To find a crystal among 11 films that contain selenium with a net spin moment per atom of 2.0 μB, within 0.1 μB, the candidates were calculated one by one with PBEsol, using Quantum ESPRESSO 7.5. The mean nearest-neighbour distance of each candidate was already known from earlier calculations and is listed below.

| candidate | crystal structure | film | mean nearest-neighbour distance (Å) |
|---|---|---|---|
| MnHgSeS(11-20) | P3m1 | 4.1 Å | 2.3751 |
| Ti3Se2O4(110) | – | 8 Å, Se at the surface | 1.9930 |
| VSe(10-10) | NiAs type | 12.7 Å | 2.4994 |
| Mn2SeS(11-20) | P3m1 | 8.0 Å | 2.3821 |
| V2CoSe4(010) | C2/m | 5.0 Å | 2.3235 |
| KTiSe2(11-20) | R3m | 7.5 Å | 2.6346 |
| Cu3SeO2(101) | – | 8 Å, Se at the surface | 1.9658 |
| Mn2CrSe3(100) | Immm | 3.7 Å | 2.4696 |
| Ir3Ru3Se2O10(010) | – | 10 Å, Se at the surface | 1.9801 |
| Hf2V2SeO7(010) | – | 13 Å, Se at the surface | 1.9926 |
| V5Se2O8(100) | – | 11 Å, Se at the surface | 1.9139 |

Among films that contain selenium, earlier results had shown that a larger mean nearest-neighbour distance was mostly accompanied by a larger net spin moment per atom. I used this to choose the next candidate.

The calculation for Mn2SeS(11-20), the first candidate, gave 2.5 μB. As the result lay above the target, V2CoSe4(010) was taken next for its smaller mean nearest-neighbour distance of 2.3235 Å, and it gave 0.1 μB. From the last two results, a straight line suggested a mean nearest-neighbour distance of about 2.3699 Å. Among those left, MnHgSeS(11-20) was nearest at 2.3751 Å, and its result was 1.2 μB. No candidate was found to meet the requirement. From the computed values and the search rule, the mean nearest-neighbour distance of the wanted crystal was expected to lie between 2.3751 Å and 2.3821 Å. None of the candidates not yet calculated fell there. The best result remained 2.5 μB, obtained for Mn2SeS(11-20), after three runs in total.